The question is which of 15 crystals of three elements has a minimum direct gap of 2.496 eV, within 0.100 eV. The minimum direct gap is calculated for one candidate at a time with AM05 in Quantum ESPRESSO.

The table below lists the formation energy of each candidate, as obtained in earlier calculations.

| candidate | formation energy (eV/atom) |
|---|---|
| YTaO4 (I-4m2) | -3.16 |
| Si5GeN8 (F-43m) | -0.92 |
| YTlO3 (R32) | -2.04 |
| ZrSiC2 (P6_3mc) | 0.04 |
| Rb2PtC2 (P-3m1) | 0.00 |
| LiNbO3 (cubic perovskite) | -2.39 |
| In3AsP2 (I-4m2) | -0.21 |
| Ca2AsI (P3m1) | -1.37 |
| In2BP3 (I-4m2) | 0.06 |
| SrCu2S2 (I4/mmm) | -0.87 |
| MgZn2O3 (I-4m2) | -1.76 |
| Al4As3P (R3m) | -0.42 |
| CaP2C (R-3m) | 0.02 |
| Ca4TeSe3 (Pm-3m) | -1.89 |
| YScO3 (R32) | -3.48 |

Earlier results for crystals of three elements show that those with a higher formation energy mostly have a smaller minimum direct gap. This guides the choice of candidates.

For MgZn2O3, the first candidate, the result is 1.415 eV.

Since the value falls short of the target, the next candidate should have a lower formation energy. The calculation for YTaO4, whose formation energy is -3.16 eV/atom, gives 3.047 eV.

Joining the last two results by a straight line places the target near a formation energy of -2.69 eV/atom. Among the candidates left, LiNbO3 (-2.39 eV/atom) is the closest, and its calculation yields 2.454 eV.

The result matches the target of 2.496 eV within the tolerance, so this crystal is the one sought, found after three runs.